A target ionisation energy sought within films with (100) faces that contain selenium

From a set of 13 films with (100) faces that contain selenium, a crystal with an ionisation energy of 6.2 eV (tolerance 0.1 eV) is sought. The calculations are carried out with HSE06@PBE in GPAW, for one candidate at a time. The calculations start from structures that had already been relaxed at the PBEsol level.

Earlier calculations provide the band gap for every candidate, as given in the following table.

| candidate | crystal structure | film | band gap (eV) |
|---|---|---|---|
| Bi2Se2O(100) | P4/nmm | 8.1 Å | 1.4 |
| In2SeS(100) | Pmn2_1 | 8.1 Å | 1.5 |
| NaLiAl2Se4(100) | C222_1 | 9.1 Å | 2.0 |
| CdPbSe2(100) | Pmn2_1 | 6.1 Å | 1.3 |
| ZnCd2SeS2(100) | Imm2 | 4.1 Å | 3.2 |
| NaInTeSe(100) | C2/m | 12.0 Å | 2.4 |
| AlInAg2Se4(100) | I-4 | 9.0 Å | 1.5 |
| SnPb3Te2Se2(100) | C2/m | 21.6 Å | 0.5 |
| Zn2CdSeS2(100) | Imm2 | 5.9 Å | 2.9 |
| Zr2SeO3(100) | – | 10 Å, Se at the surface | 1.7 |
| Zn2HgTe2Se(100) | Imm2 | 4.3 Å | 2.4 |
| Pb6SeS5(100) | C2/m | 12.6 Å | 1.4 |
| Bi2Se3(100) | Pnma | 5.8 Å | 1.5 |

For films with (100) faces that contain selenium, previous results show a tendency for the ionisation energy to be higher where the band gap is larger. This is used to guide the search.

The first candidate is NaLiAl2Se4(100), whose ionisation energy comes out as 5.3 eV. With the value too low, Zn2CdSeS2(100) is chosen next for its larger band gap of 2.9 eV. The calculation returns 6.5 eV. With the value too high, NaInTeSe(100) is chosen next for its smaller band gap of 2.4 eV. The calculation returns 6.2 eV. This crystal therefore meets the target of 6.2 eV within the tolerance and is the one sought.